Crystals of space group I-42d: selection of a candidate by band gap

The task is to identify which of 8 crystals of space group I-42d has a band gap of 6.371 eV, within 0.100 eV. The band gap is calculated with SCAN in GPAW, one candidate at a time. The calculations were performed on structures that had been relaxed with PBEsol beforehand. The candidates are listed below together with their mean atomic mass, which is known beforehand.

| candidate | mean atomic mass (u) |
|---|---|
| SiO2 | 20 |
| GaAgSe2 | 84 |
| GaCuSe2 | 73 |
| InAlN2 | 42 |
| AlAgSe2 | 73 |
| TlCuSe2 | 106 |
| GaAlN2 | 31 |
| AlAgS2 | 50 |

In earlier results for crystals of space group I-42d, the crystals with a higher mean atomic mass mostly have a smaller band gap. The search makes use of this.

The search begins with GaCuSe2, which gives 0.431 eV. Since the result is too low, the search moves to a lower mean atomic mass. The candidate SiO2, whose mean atomic mass is 20 u, gives 6.405 eV. This crystal therefore meets the target of 6.371 eV, and the search concludes after two runs.